Which of 13 crystals of space group I-4 has a band gap of 0.90 eV, give or take 0.20 eV? To answer this, we calculate the band gap of one candidate after another, using HSE06 in the unnamed plane-wave code. All calculations start from structures that were relaxed with r2SCAN in a previous step.

The mean atomic mass of every candidate is known in advance and is given in the following table.

| candidate | mean atomic mass (u) |
|---|---|
| Sr2SiGeN4 | 41.50 |
| BeAu2SnS4 | 81.24 |
| MgCu2SnS4 | 49.79 |
| Cd2GeSnAs4 | 89.48 |
| ZrHfTiGeO8 | 43.18 |
| HfSnS4 | 70.91 |
| YScV2O8 | 30.31 |
| MgCdPb2P4 | 84.38 |
| Ba2SiGeN4 | 53.93 |
| Mg2SiGeN4 | 25.67 |
| Zn2GeSnAs4 | 77.72 |
| Ca2SiGeN4 | 29.61 |
| CdGe2SnP4 | 62.53 |

Among crystals of space group I-4, earlier results show that the band gap is mostly smaller when the mean atomic mass is higher, which gives us a sensible order in which to test the candidates.

Our first choice is HfSnS4. Its band gap is 2.53 eV.

The result lies above the target. Following the rule of thumb, we pick a crystal whose mean atomic mass is higher, namely Cd2GeSnAs4 (89.48 u), and obtain 0.34 eV.

From the last two results, a linear estimate gives a mean atomic mass of roughly 84.73 u. Among the candidates left, MgCdPb2P4 is nearest with 84.38 u. The result is 0.62 eV.

A straight line through the last two results puts the target at a mean atomic mass of about 79.28 u. Nearest remaining: Zn2GeSnAs4 (77.72 u), which gives 0.88 eV.

This is the crystal we wanted, found after four runs.